**Finding the biaxial strain in the (001) plane at which RbAgO (I4/mmm) reaches a target density**

The question is at which biaxial strain in the (001) plane the density of RbAgO (I4/mmm) reaches 4.861 g/cm³, within 0.006 g/cm³. This can be answered with calculations using r2SCAN in VASP. Only the following settings can be run: -1.5, -1, -0.5 and 0 %.

At 0 % the result is 4.748 g/cm³.

So far the result is too low, and because stretching a crystal usually lowers its density, the search moves to −0.5 %. That run gives 4.790 g/cm³.

Fitting a straight line to the last two runs gives roughly −1.35 %. Taking the nearest available setting, −1.5 %, the result is 4.862 g/cm³.

That is within tolerance of the target, so the search stops here.

Here are all the runs described above, in the order they were made:

| strain (%) | density (g/cm³) |
|---|---|
| 0 | 4.748 |
| −0.5 | 4.790 |
| −1.5 | 4.862 |